**A target formation energy among crystals of space group R3m**

Here the search runs over 13 crystals of space group R3m. The aim is a formation energy of −0.5940 eV/atom, within 0.1000 eV/atom, and each candidate is calculated separately with PBEsol in Quantum ESPRESSO 7.5. Earlier calculations give the volume per atom of every candidate. These values are collected in the following table.

| candidate | volume per atom (Å³) |
|---|---|
| AlHgSbSe | 28.8 |
| NaSiNO | 16.2 |
| CdSnS2 | 28.3 |
| Sc2AlInN4 | 10.8 |
| MgScGaO4 | 11.2 |
| Si13Ge | 20.2 |
| ZrVC | 13.5 |
| CsKZnS2O6 | 15.2 |
| Mg3ZnSiSnO8 | 10.5 |
| Ba3Mn2IrO9 | 13.0 |
| MnZnSeS | 17.3 |
| ScAlMgO4 | 10.8 |
| Zn5Cd2Te6S | 28.4 |

In earlier results for crystals of space group R3m, the crystals whose volume per atom is larger mostly have a formation energy that is higher. This trend guides the choice.

The first candidate is Si13Ge, whose formation energy comes out as 0.0040 eV/atom. This is too high, so the next candidate should have a smaller volume per atom: NaSiNO, with a volume per atom of 16.2 Å³. It gives −0.5879 eV/atom. With this, the crystal that matches the target of −0.5940 eV/atom has been found.